## Finding a crystal with a chosen net spin moment per atom among crystals with the Heusler structure

Among 8 crystals with the Heusler structure, the aim is to find one whose net spin moment per atom is 0.389 μB, within 0.030 μB. Each candidate is calculated in turn with AM05 using VASP.

Earlier calculations provide the density of states near the Fermi level for all candidates, shown in the table.

| candidate | DOS within 0.2 eV of the Fermi level (states/eV per atom) |
|---|---|
| MnGaCo2 | 0.566 |
| VNi2Sb | 1.048 |
| MnRh2Ge | 0.520 |
| FeRu2Sn | 0.667 |
| MnCo2Ge | 0.316 |
| MnNi2Sb | 0.540 |
| Ni2WSb | 1.242 |
| MnGaRh2 | 0.659 |

In earlier results for crystals with the Heusler structure, density of states near the Fermi level and net spin moment per atom have mostly moved in opposite directions, a higher density of states near the Fermi level going with a smaller net spin moment per atom. This helps decide which candidate to try.

For the first candidate, FeRu2Sn, the result is 1.013 μB. That is too high, so a crystal with a higher density of states near the Fermi level comes next: VNi2Sb, whose density of states near the Fermi level is 1.048 states/eV per atom. It gives 0.386 μB. This crystal is the one that was looked for, so the search ends after two runs.